The question is which of 12 crystals that contain chlorine has a maximum zone-centre phonon frequency without LO shift of 115.4 cm⁻¹, within 10.0 cm⁻¹. The maximum zone-centre phonon frequency without LO shift is calculated with vdW-DF-cx in SIESTA, one candidate at a time. Earlier calculations have already provided the mean nearest-neighbour distance of every candidate, summarised in the table that follows.

```
candidate         structure  mean nearest-neighbour distance (Å)
KPbCl3     cubic perovskite                               3.0183
AlAgPCl                 R3m                               2.5603
LiCl               wurtzite                               2.4053
LiNbCl6                 R-3                               2.3940
KHgCl3     cubic perovskite                               2.8169
Zn2NCl                 P3m1                               2.0533
Cs3BrCl2               Immm                               3.4763
Cs5Br2Cl3              Cmmm                               3.5552
CoCl2             CdI2 type                               2.3910
Sc2Br3Cl3                R3                               2.5404
Ba2Cl2O                Ibam                               2.7574
KMgCl3     cubic perovskite                               2.7088
```

For crystals that contain chlorine, earlier calculations indicate that where the mean nearest-neighbour distance is larger, the maximum zone-centre phonon frequency without LO shift is mostly lower. This trend steers the search. The search opens with CoCl2, for which the result is 267.6 cm⁻¹. That is too high, so a crystal with a larger mean nearest-neighbour distance is chosen next: KHgCl3, whose mean nearest-neighbour distance is 2.8169 Å. It gives 278.2 cm⁻¹. Contrary to the rule of thumb, KHgCl3 took the result further from the target, which shows that the mean nearest-neighbour distance does not decide the matter alone. The search goes on. To bring the result down, a crystal with a larger mean nearest-neighbour distance is needed, and Cs3BrCl2, with a mean nearest-neighbour distance of 3.4763 Å, gives 118.2 cm⁻¹. The answer is therefore Cs3BrCl2, with 118.2 cm⁻¹, found in three runs.